Calculations with PET-OMat-S in UPET are used to find out which strain along [11-20] under uniaxial stress brings the volume per atom of NbRuB (P-62m) to 12.40 Å³, to within 0.01 Å³. Calculations can only be carried out at the following settings: -3, -1.5, 0, +1.5 and +3 %.

The value at 0 %, the first setting tried, is 12.44 Å³.

At this stage the value is too high. Since stretching a crystal usually gives it more volume, the search moved to -1.5 %, and the calculation there gave 12.40 Å³. This meets the target of 12.40 Å³ within the tolerance, and the search ends.